### Matching a set minimum direct gap within a group of crystals of space group Cmc2_1

Task: find which of 10 crystals of space group Cmc2_1 has a minimum direct gap of 1.275 eV within 0.100 eV, calculating the minimum direct gap with r2SCAN in GPAW 26.7.0 for one candidate at a time.

Formation energy for each candidate, from earlier calculations:

<table>
<tr><th>candidate</th><th>formation energy (eV/atom)</th></tr>
<tr><td>Na2GeS3</td><td>−0.996</td></tr>
<tr><td>TiSiO4</td><td>−3.033</td></tr>
<tr><td>Y3ScO6</td><td>−3.830</td></tr>
<tr><td>Ag2GeS3</td><td>−0.310</td></tr>
<tr><td>Si2N2O</td><td>−1.762</td></tr>
<tr><td>Mg2PbSe2S</td><td>−1.163</td></tr>
<tr><td>Cd3Se2S</td><td>−0.773</td></tr>
<tr><td>Mg2HgSe2S</td><td>−1.099</td></tr>
<tr><td>In4CO4</td><td>−1.078</td></tr>
<tr><td>RbKSe3</td><td>−0.960</td></tr>
</table>

Earlier results for crystals of space group Cmc2_1 show that those with a higher formation energy mostly have a smaller minimum direct gap. This guides the choice.

For Mg2HgSe2S, tried first, the minimum direct gap comes out at 2.095 eV. Too high. Next is Cd3Se2S, whose formation energy is higher (−0.773 eV/atom). Result: 1.238 eV. So this crystal is the one sought.